## How the biaxial strain in the plane normal to [111] must be set to reach the wanted volume per atom in Cs (bcc)

Problem: at which biaxial strain in the plane normal to [111] does the volume per atom of Cs (bcc) reach 114.9 Å³, to within 0.2 Å³? This is answered by calculations with PBE in the unnamed code. We may carry out runs at -2.5, -1.25, -0.83 and 0 % and at no intermediate or additional settings.

Starting at 0 %, the calculation gives 116.9 Å³. The current result is too high. Given that stretching a crystal usually gives it more volume, −0.83 % is the sensible next choice, and it yields 115.5 Å³. Linearly, the target would lie at about −1.19 %. The closest setting available is −1.25 %. It gives 114.8 Å³. This falls within the tolerance, which ends the search.